## Adjustment of biaxial strain in the (001) plane to set the in-plane stress of AgMo (Cmmm)

This section determines, by PBEsol calculations in VASP, the biaxial strain in the (001) plane that brings the in-plane stress of AgMo (Cmmm) to −3.4 GPa within 0.7 GPa. Only the settings -1.6, -0.8, +0.8 and +1.6 % can be computed.

The search begins at +1.6 %, where the value obtained is 5.9 GPa. The setting +0.8 % is chosen next, since the value so far is too high and more stretching needs more tensile stress. The calculation at +0.8 % gives 3.2 GPa.

The linear estimate based on the last two runs is −1.16 %. At −0.8 %, the nearest setting available, the result is −3.5 GPa. With this result the target of −3.4 GPa is reached within the tolerance, and the search stops.